This brief records a search for the biaxial strain in the (001) plane that brings the density of AlFe2Mo (I4/mmm) to 7.92 g/cm³, to within 0.01 g/cm³, using PBEsol as implemented in VASP 6.6.1. The runs were restricted to 0, +0.75, +1.5 and +2.25 %, and no other settings can be evaluated.

A first calculation is made at 0 %, with the result 8.00 g/cm³. At this stage the result is too high. It is known that stretching a crystal usually lowers its density. The search therefore moves to +1.5 %, where the value is 7.85 g/cm³. From the last two runs, a linear estimate puts the target at approximately +0.80 %. The nearest setting that can be used is +0.75 %, which gives 7.92 g/cm³. With this result inside the tolerance, the search stops.